For Sc2ZrPbO6 (Pmn2_1), the strain along [100] under uniaxial stress giving a density of 6.18 g/cm³ within 0.01 g/cm³ is located by calculations with MACE-MPA-0 in MACE 0.3.16. Calculations are available only at the following settings: 0, +1.5, +3 and +4.5 %.

The first run, at 0 %, gives 6.23 g/cm³. It is known that stretching a crystal usually lowers its density. As the value was too high, the search moved to +1.5 %, and the result was 6.18 g/cm³. The result agrees with the target of 6.18 g/cm³ within the tolerance, so no further runs were made.